### A crystal with a wanted formation energy among crystals that contain sodium

Among 14 crystals that contain sodium, we search for one with a formation energy of −0.7344 eV/atom within 0.1000 eV/atom, calculating each candidate separately with r2SCAN in VASP.

Here are the candidates together with their volume per atom, taken from earlier calculations.

```
candidate          structure  volume per atom (Å³)
NaBr               rock salt                 26.19
NaIn2AgSe4                Pc                 29.22
Na3Ti2CoO6              C2/m                 10.45
Na3InF6                Fm-3m                 14.84
Cs3NaH4                 Pmmm                 28.07
Na2PbClF6              Fm-3m                 20.95
NaGeI3      cubic perovskite                 39.87
NaTi2BiO6               P4mm                 12.51
NaSbO3                P4/mbm                 11.50
NaAgCl2                 P3m1                 21.56
NaLiY2S4                 P-1                 21.41
NaTi2BiO6               C2/m                 15.29
NaCuAs              P6_3/mmc                 20.14
Na2Pb7                 P-3m1                 33.54
```

Here we rely on earlier results for crystals that contain sodium, in which a larger volume per atom mostly goes together with a higher formation energy.

We begin with NaAgCl2 and obtain −1.3520 eV/atom. Too low, then. Next is NaBr, whose volume per atom of 26.19 Å³ is larger, and it yields −1.9072 eV/atom. For NaBr, the outcome runs against the tendency, so volume per atom does not account for everything. The search goes on. As the value falls short of the target, the next candidate should have a larger volume per atom. This is NaGeI3, at 39.87 Å³, which gives −0.7478 eV/atom. Since this crystal meets the target, the search is complete after three runs.